## A target elastic constant C12 among crystals that contain silicon

Among 13 crystals that contain silicon, we look for one with an elastic constant C12 of 98.81 GPa ± 5.00 GPa. Candidates are calculated one by one with rigid-ion Morse in LAMMPS 22 Jul 2025. The table lists the mean nearest-neighbour distance of each candidate, taken from earlier calculations.

| candidate | mean nearest-neighbour distance (Å) |
|---|---|
| Mg4Ti2SiGeO12 (R3) | 1.8757 |
| Mg4SiSnO8 (F-43m) | 1.8504 |
| Al2Si2O7 (Fd-3m) | 1.8173 |
| ZrSiGeSnO8 (I-4m2) | 1.7252 |
| SnSiO4 (P-3m1) | 1.7322 |
| ZrSi2SnO8 (I-4m2) | 1.6806 |
| SiO2 (P3_221) | 1.5932 |
| SiO2 (rutile) | 1.8118 |
| Mg2SiSnO6 (R3) | 1.8969 |
| SiO2 (R32) | 1.6024 |
| Mg3SiO5 (P4/nmm) | 1.7970 |
| ZrSiO4 (F-43m) | 1.6780 |
| ZnSiO3 (R-3) | 1.7517 |

Earlier results for crystals that contain silicon show that those with a larger mean nearest-neighbour distance mostly have a higher elastic constant C12. This guides the choice.

The first calculation, for ZnSiO3, gives an elastic constant C12 of 166.03 GPa. This is too high, so the next candidate has a smaller mean nearest-neighbour distance: SiO2 (R32), at 1.6024 Å. It gives 35.17 GPa. Drawing a straight line through the last two points gives a mean nearest-neighbour distance of about 1.6750 Å for the target. ZrSiO4, with 1.6780 Å, is the nearest remaining candidate and gives 100.29 GPa. With this result, the crystal fits the target of 98.81 GPa, and no further candidates are needed. The search took three runs.